For YAs (rock salt), the pressure is sought at which the lattice parameter a comes to 5.7198 Å (within 0.0050 Å). Calculations with PET-OMAD-S in UPET were used for this. Only a fixed set of settings can be used for the runs, namely 0, 1.5, 3 and 4.5 GPa.

The first run, at 3 GPa, gives 5.6836 Å. The value so far is too low. Since pressure usually shortens the lattice parameters, the next run uses 0 GPa, which gives 5.7493 Å. From a straight line through the two most recent results, the target should be met near 1.3 GPa. The run was made at 1.5 GPa, the nearest possible setting, giving 5.7166 Å. The target of 5.7198 Å is thus met within tolerance, and the search stops here.